## Sifting through crystals of space group P6_3/mmc for a given mean nearest-neighbour distance

Which of 13 crystals of space group P6_3/mmc has a mean nearest-neighbour distance of 2.2076 Å, within 0.0200 Å? Calculations with PET-OMat-S in UPET, one candidate at a time, can find out. Already on hand for all candidates is the mean atomic mass, given below.

| candidate | mean atomic mass (u) |
|---|---|
| PrAuPb | 181.69 |
| Mo2AlN | 58.22 |
| YGaAu | 118.53 |
| HfPd3 | 124.44 |
| NbMoN2 | 54.22 |
| CsPdCl3 | 69.14 |
| MnFeGe | 61.14 |
| Ti2SiC | 33.96 |
| TaAl2C2 | 51.79 |
| RbMgF3 | 33.35 |
| Fe2Mo | 69.21 |
| Pd2Ge | 95.16 |
| ScFe2 | 52.22 |

Guided by earlier results for crystals of space group P6_3/mmc, the search relies on the finding that those with a higher mean atomic mass mostly show a larger mean nearest-neighbour distance. First up is YGaAu, with a result of 2.8004 Å. Too high, then. Next is RbMgF3, whose mean atomic mass of 33.35 u is lower, and it yields 2.2104 Å. This is the crystal the search was looking for, found after two runs.